Which of 10 crystals of space group Pmm2 has a Debye temperature of 462.5 K, within 10.0 K? The Debye temperature is computed one candidate at a time with SevenNet-l3i5 in SevenNet. Here are the candidates with their mean nearest-neighbour distance, taken from earlier calculations:

\begin{tabular}{lr}
\hline
candidate & mean nearest-neighbour distance (Å) \\
\hline
Cu5PdSn2 & 2.6599 \\
NiRu11 & 2.6430 \\
CrMoC2 & 2.0943 \\
In3SbAsP & 2.6657 \\
ZnCoPdPt & 2.6619 \\
Al5InSb2As4 & 2.5562 \\
TaNb3As2P2 & 2.5869 \\
Zn3HgTe3S & 2.5557 \\
TaWCN & 2.2068 \\
Al4NiRh2Ir & 2.5641 \\
\hline
\end{tabular}

The choice uses a trend from earlier results for crystals of space group Pmm2: where the mean nearest-neighbour distance is larger, the Debye temperature is mostly lower. The first candidate is CrMoC2, with a Debye temperature of 746.8 K. Since the value is too high, the next candidate is Zn3HgTe3S, whose mean nearest-neighbour distance is larger (2.5557 Å). Result: 189.4 K. Fell short. Next, TaWCN, whose mean nearest-neighbour distance is smaller at 2.2068 Å, gives 464.1 K. That is the one, so no further candidates need to be checked.